## Matching a prescribed density of states near the Fermi level within a set of crystals of space group P3m1

Among 9 crystals of space group P3m1, we search for one with a density of states near the Fermi level of 0.178 states/eV per atom within 0.030 states/eV per atom. Candidates are computed one by one using LDA in FLEUR. Geometry relaxation had been carried out with rVV10 before these calculations. Each candidate's mean atomic mass, available beforehand, is tabulated below.

| candidate | mean atomic mass (u) |
|---|---|
| TaSi3Ge2C2 | 54.3 |
| SiC | 20.0 |
| Si3Ge2PbC2 | 57.6 |
| TaReTeSe3 | 121.9 |
| Re2TeS3 | 99.4 |
| In3Co2Au3 | 131.7 |
| WSnSe2S2 | 87.4 |
| TaNbTeSe3 | 106.4 |
| TaMoTeSe3 | 106.9 |

Within crystals of space group P3m1, previous results link a higher mean atomic mass mostly to a higher density of states near the Fermi level. The next candidate is chosen with this in mind.

For TaSi3Ge2C2, the first candidate, the calculated density of states near the Fermi level is 0.361 states/eV per atom. A lower mean atomic mass is needed, and SiC (20.0 u) is calculated next, returning 0.170 states/eV per atom. Since this agrees with the target of 0.178 states/eV per atom, the search ends with this crystal.